There are 13 crystals of space group P2/m to choose from. The target is a Debye temperature of 451.7 K, with a tolerance of 10.0 K. The candidates are calculated one after another with PET-OMat-S in UPET.

The following table gives the mean atomic mass of each candidate, which is already known.

```
candidate,mean atomic mass (u)
Zr7HfN8,58
CoCu2Ag,73
CrCoSb4,100
Fe7Co5Ni2,57
TiPdTe2S2,79
Ti4Si3Ge,44
NaCrTeS4,47
AgW3,165
Sc2AlGa3N6,34
CoNiAu2Sn4,123
FeNi2,58
Nb3W,116
Al3Ni2Ag,51
```

The choice of candidate follows earlier results. For crystals of space group P2/m, the Debye temperature mostly falls as the mean atomic mass rises. The first crystal to be calculated is Al3Ni2Ag. It gives 399.9 K. The result falls short of the target. The next crystal needs a lower mean atomic mass. Sc2AlGa3N6 fits this with 34 u. Its result is 676.4 K. I drew a straight line through the last two results. It meets the target at a mean atomic mass of roughly 48 u. NaCrTeS4 is nearest to this, with 47 u, and gives 273.6 K. The last two results define a straight line. On this line, the target lies at a mean atomic mass of about 41 u. The next candidate is Ti4Si3Ge, with 44 u. It gives 451.4 K. This crystal meets the target. No further candidates need to be checked.